Using PBE in VASP 6.6.1, the pressure was adjusted from run to run to bring the mean nearest-neighbour distance of SrHfO3 (cubic perovskite) to 2.231 Å, within 0.002 Å. The available settings are limited to 0, 2, 4 and 8 GPa.

The first run, at 0 GPa, gives 2.241 Å. It is known that pressure usually brings the atoms closer together. As the value at this point was too high, 2 GPa was chosen next and returned 2.232 Å. This meets the target within the tolerance, and the search finished after two runs.